**Finding a crystal of chosen minimum optical phonon frequency among crystals with the Heusler structure**

This brief searches 15 crystals with the Heusler structure for a minimum optical phonon frequency of 124 cm⁻¹ within 5 cm⁻¹. Candidates are calculated one by one with PBEsol in GPAW.

Listed below is the mean atomic mass of each candidate, known beforehand.

| candidate | mean atomic mass (u) |
|---|---|
| Ni2AgSn | 85.99 |
| NaLi2Sb | 39.66 |
| LiPd2Sn | 84.62 |
| TiNbRu2 | 85.73 |
| LiAl2Rh | 40.95 |
| Al2CoRu | 53.49 |
| TaNbMo2 | 116.44 |
| AgAuPd2 | 129.42 |
| ScPt2Sn | 138.46 |
| LiRh2As | 71.92 |
| Al2CoRh | 53.95 |
| LuInCu2 | 104.22 |
| TaFe2W | 119.12 |
| BePt2Ge | 117.95 |
| NbWMo2 | 117.16 |

For crystals with the Heusler structure, earlier data link a higher mean atomic mass to a lower minimum optical phonon frequency in most cases, and this steers the selection.

Candidate one is NaLi2Sb: 140 cm⁻¹.

Above target. Next is Al2CoRu, whose mean atomic mass is higher, at 53.49 u. It returns 219 cm⁻¹.

Al2CoRu runs against the expected trend and moves away from the target. Other factors besides the mean atomic mass play a part. The search continues. As the value is above the target, TaNbMo2 is chosen next for its higher mean atomic mass of 116.44 u. It yields 189 cm⁻¹.

The last result is too high, so a crystal with a higher mean atomic mass comes next: ScPt2Sn, at 138.46 u. It gives 40 cm⁻¹.

A linear estimate from the last two results places the target near a mean atomic mass of 126.05 u. The closest remaining candidate is AgAuPd2, at 129.42 u, which gives 126 cm⁻¹.

The search ends with this crystal, which meets the target after five runs.